We want the Poisson's ratio of AlAgS2 (P3m1) to come to 0.327, give or take 0.004, and we look for the share of Al replaced by Ga that does this. Each run is an HSE06 calculation in VASP. Keep in mind that runs are possible only at 0, 33.3, 66.7 and 100 %.

At 0 %, the starting point, the result is 0.315. The first run used a setting at one end of the range, and its value came out too low. That leaves only settings on one side, so the next run uses 66.7 %, which gives 0.346. A linear estimate from the last two runs puts the target near 26 %. We run at 33.3 %, the closest available setting, and get 0.327. This is close enough to 0.327, so the search is complete after three runs.